For Zn6Te5Se (P3m1), the strain along [1-100] under uniaxial stress is sought at which the density equals 5.640 g/cm³ to within 0.004 g/cm³. The runs are done with vdW-DF-cx in SIESTA 5.4.2. Runs are available only at -2, -1, 0, +1 and +2 %.

At 0 %, the first result is 5.596 g/cm³. It is known that stretching a crystal usually lowers its density. The value so far being too low, −2 % was chosen next and gave 5.642 g/cm³. The value is close enough to the target, so no further run is needed. The search took two runs. Interpolation between the results gives about −1.91 % for exactly 5.640 g/cm³.